Search among 8 crystals of space group R3m for a transverse speed of sound of 3.22 km/s (tolerance 0.07 km/s). Each candidate run separately, PET-OMat-S in UPET 0.3.1. Mean nearest-neighbour distance for each candidate, from earlier calculations:

| candidate | mean nearest-neighbour distance (Å) |
|---|---|
| Hf2Ti2NbN5 | 2.1895 |
| Ga6BSb4As3 | 2.4752 |
| GeSn4Te4S | 2.9721 |
| VCu3SeS3 | 2.2645 |
| CrCdS2 | 2.4340 |
| Mg2Cd3SeS4 | 2.5364 |
| TaNbSiC | 2.3259 |
| NiAgAsCl | 2.4494 |

Previous results for crystals of space group R3m: larger mean nearest-neighbour distance, mostly lower transverse speed of sound. Used to order the candidates. Began with NiAgAsCl, which gives 1.45 km/s. This is too low, so the next candidate has a smaller mean nearest-neighbour distance: Hf2Ti2NbN5, with 2.1895 Å. It gives 3.82 km/s. A line through the last two points gives mean nearest-neighbour distance near 2.2553 Å. VCu3SeS3, at 2.2645 Å, is nearest. Result 2.42 km/s. Search closed without a match. From the results so far and the rule guiding the search, the wanted crystal should have a mean nearest-neighbour distance between 2.1895 Å and 2.2645 Å. None of the untried candidates falls in that range. Closest result: Hf2Ti2NbN5, at 3.82 km/s. Stopped after three runs.